## Screening crystals that contain silicon for a specified band gap

We look among 11 crystals that contain silicon for one whose band gap equals 3.6 eV to within 0.2 eV. Each candidate in turn receives an r2SCAN0 calculation in the unnamed plane-wave code. The crystal structures used here come from an earlier relaxation with PBEsol.

The following table lists the mean atomic mass of each candidate, which is known beforehand.

\begin{tabular}{lrr}
\hline
candidate & structure & mean atomic mass (u) \\
\hline
Si4GeC5 & I-4m2 & 24.50 \\
Na6WSiO8 & P2 & 29.87 \\
HfSi3Ge2N8 & Pm & 37.15 \\
Si4PbC5 & I-4m2 & 37.96 \\
ZrSi3Ge2N8 & Pm & 30.91 \\
Si3N4 & P6\_3/m & 20.04 \\
Sr6SiSN2 & P4/mmm & 61.39 \\
SiGeO4 & P2\_1 & 27.45 \\
Si3Ge2PbN8 & Pm & 39.20 \\
HfSi4C5 & I-4m2 & 35.09 \\
Si3Ge2SnN8 & Pm & 32.88 \\
\hline
\end{tabular}

The choice of the next candidate follows a trend seen in earlier results for crystals that contain silicon: a higher mean atomic mass mostly comes with a smaller band gap.

1. A first calculation, for HfSi3Ge2N8, returns 5.0 eV.
2. Too high a value calls for a higher mean atomic mass. With 39.20 u, Si3Ge2PbN8 fits, and its calculation yields 3.5 eV.

The result meets the target of 3.6 eV, so this crystal is the one sought.